### Finding the biaxial strain in the (10-10) plane at which SiO2 (P6_222) has the wanted density

At which biaxial strain in the (10-10) plane does SiO2 (P6_222) reach a density of 2.358 g/cm³, within 0.005 g/cm³? We settle this with MACE-MPA-0 calculations done in MACE. The calculations can be done at -2, -1, 0, +1 and +2 % and at no other settings.

The first run, at +2 %, gives 2.333 g/cm³. Our current value was too low. Physics helps here: stretching a crystal usually lowers its density. That fixes the side of the next setting, 0 %, and the run there gave 2.378 g/cm³. The last two runs define a straight line that crosses the target at about +0.9 %. At +1 %, the closest setting we can use, the result is 2.355 g/cm³. This is within the tolerance. The search ends at +1 %, with 2.355 g/cm³, after three runs in total.